Screening crystals that contain magnesium for a given longitudinal speed of sound

Candidates: 11 crystals that contain magnesium. Wanted: a longitudinal speed of sound of 7.3 km/s, allowing 0.1 km/s. Each is calculated in turn with PET-OMAD-S in UPET. The table gives the mean atomic mass of every candidate, already known before the search.

| candidate | structure | mean atomic mass (u) |
|---|---|---|
| MgNiAs | half-Heusler | 52.6 |
| MgBeS4 | P2_1/c | 26.9 |
| CaMgC2O6 | R-3 | 18.4 |
| Mg4Te2SeS | Cm | 57.9 |
| CaMg2As2 | P-3m1 | 47.7 |
| MgAl4CdS8 | F-43m | 35.8 |
| Mg2Si | antifluorite | 25.6 |
| MgSnN2 | R3m | 42.8 |
| Mg3ZnO4 | Cmmm | 25.3 |
| MgScGe | P6_3/mmc | 47.3 |
| Mg4AgPd3Sb4 | P-43m | 84.3 |

Guide for the search: among crystals that contain magnesium, the mean atomic mass and the longitudinal speed of sound have mostly moved in opposite directions in earlier results, a higher mean atomic mass going with a lower longitudinal speed of sound. First candidate: Mg4Te2SeS, longitudinal speed of sound 4.1 km/s. Going to a lower mean atomic mass because the value is too low: CaMgC2O6, mean atomic mass 18.4 u, result 7.3 km/s. This is the crystal sought (target 7.3 km/s). Search stopped after two runs.